## Selection of crystals that contain antimony by maximum zone-centre phonon frequency without LO shift

Starting from 11 crystals that contain antimony, candidates were calculated one by one with PET-OMat-S+D3(BJ) in UPET to find one with a maximum zone-centre phonon frequency without LO shift of 225 cm⁻¹, within 7 cm⁻¹.

The table below lists the volume per atom of the candidates, taken from earlier calculations.

| candidate | volume per atom (Å³) |
|---|---|
| ScSbTe2S (R3m) | 27.26 |
| Bi3SbTe5S (Cm) | 32.30 |
| GaSb3Te4Se2 (Pm) | 28.09 |
| Ga2InSb3 (P3m1) | 30.86 |
| Al4SbAs3 (P-43m) | 24.30 |
| Al4Sb3As (R3m) | 27.49 |
| ScSbSe3 (Pnma) | 23.28 |
| Sb2S3 (Pnma) | 23.38 |
| Sb6Te7Se2 (C2/m) | 30.55 |
| ScSb3Te2Se4 (Cm) | 27.20 |
| ScSb3Te5Se (Pm) | 30.27 |

For crystals that contain antimony, earlier results indicated that the maximum zone-centre phonon frequency without LO shift is mostly lower where the volume per atom is larger. This was used to pick candidates.

ScSbSe3 was taken as the first candidate. Its maximum zone-centre phonon frequency without LO shift was 254 cm⁻¹.

The value exceeded the target, so the search moved to a larger volume per atom, taking Al4SbAs3 (24.30 Å³). It gave 386 cm⁻¹.

For Al4SbAs3, the value moved the wrong way despite the rule of thumb, which showed that the volume per atom was not the only factor. The search was continued. Since the value was too high, Ga2InSb3 was calculated next, as its volume per atom of 30.86 Å³ was larger. The result was 212 cm⁻¹.

From the last two results, a straight line pointed to a volume per atom of about 30.37 Å³. The remaining crystal closest to this was ScSb3Te5Se, with 30.27 Å³. Its result was 225 cm⁻¹.

This was the crystal that had been looked for, and the search ended after four runs.